The task: find the share of Si replaced by Ge at which Si (diamond) has a Young's modulus of 145.7 GPa, to within 1.0 GPa. Each run is an LDA calculation in CP2K 2026.2. The choice is limited to 0, 12.5, 62.5, 87.5 and 100 %, the only settings at which runs can be made.

We start at 12.5 % and get 157.1 GPa.

The result lies above the target. A second run at 87.5 % shows which way to go: it gives 135.5 GPa.

A linear estimate from the last two runs points to about 52 %, so we run at 62.5 %, the closest setting, and get 145.2 GPa.

That is close enough to 145.7 GPa, so we stop.